**Searching among crystals that contain germanium for a prescribed maximum zone-centre phonon frequency without LO shift**

Among 14 crystals that contain germanium, we look for one whose maximum zone-centre phonon frequency without LO shift comes to 235.02 cm⁻¹ within 30.00 cm⁻¹, calculating the maximum zone-centre phonon frequency without LO shift with MACE-MPA-0 in MACE 0.3.16 for one candidate after another. Each candidate's mean atomic mass is known beforehand, as the following table shows.

| candidate | structure | mean atomic mass (u) |
|---|---|---|
| ZrPtSi2Ge2 | C2 | 81.29 |
| Si7Ge8Sn | Cm | 56.02 |
| Pt2Ir2SiGe3 | Pm | 127.57 |
| Ge5C3 | P-43m | 49.90 |
| HgGeSb2 | R3m | 129.19 |
| SiGe2SnO8 | C2 | 35.00 |
| MgGeSe3 | R-3 | 66.77 |
| Si2GeSnO8 | R3m | 31.29 |
| Ge4SeS7 | R3m | 49.49 |
| AgAuPd2Ge2 | P3m1 | 110.49 |
| Ge2TeS3 | Ima2 | 61.51 |
| Si4Ge2SnC3 | P3m1 | 41.23 |
| ZrSi5Ge2C4 | R3 | 35.41 |
| Zn2SiGeSb4 | Pc | 89.81 |

Earlier results for crystals that contain germanium show that those with a higher mean atomic mass mostly have a lower maximum zone-centre phonon frequency without LO shift. This guides the choice among the candidates.

1. We begin with Si7Ge8Sn, for which the calculation gives 317.92 cm⁻¹.
2. Being too high, this points towards a higher mean atomic mass. The candidate MgGeSe3, with a mean atomic mass of 66.77 u, gives 230.01 cm⁻¹.

With this value inside the tolerance, the crystal in question has been found.